Finding a target effective electron mass among crystals that contain strontium

Among 10 crystals that contain strontium, one with an effective electron mass of 0.211 mₑ ± 0.020 mₑ is to be found. r2SCAN calculations in VASP 6.6.1 are made for one candidate at a time. Values of band gap, known for each candidate from previous calculations, are summarised in the following table.

| candidate | structure | band gap (eV) |
|---|---|---|
| Sr3Hf2TiO9 | P4/mmm | 2.29 |
| Sr2TiPbO6 | P4/mmm | 0.65 |
| Ba3SrTaNbO9 | P3m1 | 3.63 |
| BaSrHf2O6 | I-42m | 4.45 |
| SrZrO3 | cubic perovskite | 3.88 |
| Sr2AlSbO6 | Fm-3m | 3.02 |
| Sr2Cu2SeSF2 | P4mm | 1.91 |
| SrTl2PbI6 | C2/m | 2.81 |
| Ba2SrHf4SnO12 | I4/mmm | 3.92 |
| BaSrZrSnO6 | I-4 | 4.75 |

Among crystals that contain strontium, a larger band gap has mostly been found together with a larger effective electron mass in earlier results. The choice of the next candidate was guided by this.

The first candidate is SrTl2PbI6, for which 0.388 mₑ is obtained.

The result is above the target. Sr2Cu2SeSF2, whose band gap is smaller (1.91 eV), is calculated next, and 0.323 mₑ is obtained.

With the result above the target, Sr2TiPbO6 is calculated next, as its band gap of 0.65 eV is smaller. This yields 0.220 mₑ.

This crystal matches the target of 0.211 mₑ within the tolerance and is taken as the result of the search.